The biaxial strain in the (001) plane at which Si2SnO6 (C222) reaches a target strain normal to the plane

The task is to set the biaxial strain in the (001) plane so that the strain normal to the plane of Si2SnO6 (C222) is −1.09 %, give or take 0.20 %. We use PBEsol calculations in VASP 6.6.1. Only the following settings are possible for the runs: -1.6, -0.8, +0.8 and +1.6 %.

At −1.6 %, the first run gives 2.09 %. The result was too high, so the setting had to change. From physics, a crystal that is stretched in a plane usually gets thinner across it. This points to −0.8 %, which gave 1.05 %. A straight line through the last two runs reaches the target at about +0.85 %. The nearest setting we can use is +0.8 %. It gives −1.08 %. So the target of −1.09 % is met within the tolerance. It took three runs.

Every run from the steps above appears in the table below, with the first run at the top.

| strain (%) | normal strain (%) |
|---|---|
| −1.6 | 2.09 |
| −0.8 | 1.05 |
| 0.8 | −1.08 |